This entry searches 10 crystals that contain lanthanum for a volume per atom of 12.7 Å³. A deviation of 0.4 Å³ is accepted. Each candidate is calculated in turn with HSE06 in the unnamed code.

The following table lists each candidate with its mean atomic mass.

```
candidate  structure  mean atomic mass (u)
La2ScGaO6       C2/m                  48.8
La2O3          P-3m1                  65.2
LaS        rock salt                  85.5
La2ScInO6       C2/m                  53.4
Ba2LaRuO6        R-3                  61.1
La2ScAlO6       C2/m                  44.6
La2CuO4       I4/mmm                  57.9
LaWO4           Cmmm                  64.5
La2ScInO6     P2_1/c                  53.4
LaN         P6_3/mmc                  76.5
```

Earlier results for crystals that contain lanthanum show a trend. Those with a higher mean atomic mass mostly have a larger volume per atom. This guides the choice of candidate.

First, Ba2LaRuO6 is calculated. It gives 15.5 Å³. The value is too high. The search moves to a lower mean atomic mass. For La2ScInO6 (C2/m), with 53.4 u, the result is 13.6 Å³. The linear estimate from the last two results is a mean atomic mass of roughly 49.8 u. La2ScGaO6, with 48.8 u, is the closest of those left, and its result is 12.5 Å³. This crystal is the one that was looked for.